To identify which of 11 crystals that contain iron reaches a mean nearest-neighbour distance of 2.454 Å within 0.020 Å, the mean nearest-neighbour distance is calculated candidate by candidate with PBE as implemented in GPAW. The table below lists the known mean atomic mass of each candidate.

```
candidate          mean atomic mass (u)
KFeNiAs2 (I-4m2)                   60.7
MnFe3Co2 (P-3m1)                   56.7
TiCrFe2S4 (P2/m)                   42.5
CrFeNiPt (P4mm)                    90.4
Fe3Ni3Si2 (Pmmm)                   50.0
Fe5NiTe6 (P-3m1)                   92.0
Fe3SnC (Pm-3m)                     59.7
NaFeN (P6_3mc)                     30.9
FeRu2Sn (Heusler)                  94.2
Fe4Si3Sn (R3)                      53.3
BaFeCoAs2 (I-4m2)                  80.4
```

The choice of candidates was guided by earlier results for crystals that contain iron, according to which those with a higher mean atomic mass mostly show a larger mean nearest-neighbour distance.

Calculation of Fe4Si3Sn as the first candidate yields 2.352 Å. The result lies below the target. Accordingly, KFeNiAs2, whose mean atomic mass of 60.7 u is higher, is calculated next and gives 2.551 Å. A linear estimate from the two most recent results suggests a mean atomic mass of roughly 57.1 u. The closest candidate left is MnFe3Co2, at 56.7 u, which yields 2.462 Å. This crystal meets the target within the tolerance and is thus the one being looked for.